For AlGaBi2 (P3m1), the volume per atom depends on the strain along [0001] under uniaxial stress. Using PBEsol in VASP 6.6.1, we search for the strain along [0001] under uniaxial stress that gives 31.150 Å³, within 0.050 Å³. Consider only -4.5, -3, -1.5 and 0 %, since runs at any other setting are not possible here.

A first calculation at 0 % gives 31.828 Å³. The value so far is too high. Since stretching a crystal usually gives it more volume, the next setting is -3 %. It gives 31.293 Å³. From the last two runs, a linear estimate gives -3.8 %. The run at the nearest setting, -4.5 %, yields 31.029 Å³. The settings -4.5 % and -3 % are neighbours, and the target 31.150 Å³ lies between their results, but neither result is within the tolerance. The closer of the two is -4.5 %, with 31.029 Å³. Linear interpolation between the two results reaches the target at about -3.8 %.